Searching crystals of space group Pm for a target minimum direct gap

Among 10 crystals of space group Pm, I wanted one with a minimum direct gap of 3.293 eV, to within 0.100 eV. The minimum direct gap was calculated with SCAN in VASP 6.6.1 for one candidate at a time.

For each candidate, the volume per atom from earlier calculations is as follows.

```
candidate      volume per atom (Å³)
Cd4TeSe2S                     29.17
SiGe5N8                       12.17
GaIn3As3P                     26.11
Y3Al3Ga2N8                    13.15
Si5Ge7                        21.58
Ga3InN4                       12.37
Mg2BeCd2HgTe6                 31.98
Ge2SeSO6                      15.91
Sc3Al3Ga2N8                   12.01
Al3Ga2In3N8                   12.41
```

Earlier results for crystals of space group Pm show that those with a larger volume per atom mostly have a smaller minimum direct gap. I used this to guide the choice.

I started with Cd4TeSe2S, which gives 0.612 eV.

That is too low, so next is a crystal with a smaller volume per atom: Sc3Al3Ga2N8, with 12.01 Å³. It gives 3.272 eV.

This crystal fits the target within the tolerance, and I stopped the search after two runs.